**Screening crystals that contain scandium for a given band gap**

Which of these 16 crystals that contain scandium comes to a band gap of 1.465 eV, within 0.200 eV? Each is calculated in turn with SCAN using VASP 6.6.1. The geometries come from an earlier relaxation with PBE.

Each candidate's mean atomic mass is already available, as listed here.

\begin{tabular}{lrr}
\hline
candidate & structure & mean atomic mass (u) \\
\hline
ScAlN2 & P3m1 & 25 \\
YSc2N3 & P-3m1 & 37 \\
ScTaAl2Si2 & C2 & 56 \\
Sc2GeTe4 & I-4m2 & 96 \\
ScAl2InN4 & Pmm2 & 34 \\
ScIn3N4 & Pm-3m & 56 \\
ScAlIn2N4 & Cm & 45 \\
ScInAsN & P3m1 & 62 \\
YbScSi2 & Amm2 & 69 \\
Y4MgScOs2 & R-3m & 101 \\
La3ScO6 & R-3 & 56 \\
Sc4InN5 & I4/mmm & 36 \\
ScZnTlC2 & P-4m2 & 68 \\
LuScAl2O6 & P-3m1 & 37 \\
LaScAl2O6 & P-3m1 & 33 \\
ScTaInC & P-6m2 & 88 \\
\hline
\end{tabular}

Within crystals that contain scandium, earlier results link a higher mean atomic mass to a smaller band gap in most cases. This points the search to the next candidate.

1. For ScAlN2, calculated first, the result is 3.585 eV.
2. To lower the result, we choose ScTaAl2Si2, whose mean atomic mass of 56 u is higher. The calculation gives 0.000 eV.
3. Based on a straight line through the last two values, the target lies at a mean atomic mass of approximately 43 u. The closest candidate not yet calculated is ScAlIn2N4, at 45 u, and its result is 1.437 eV.

This result lies within the tolerance, which identifies the crystal being searched for.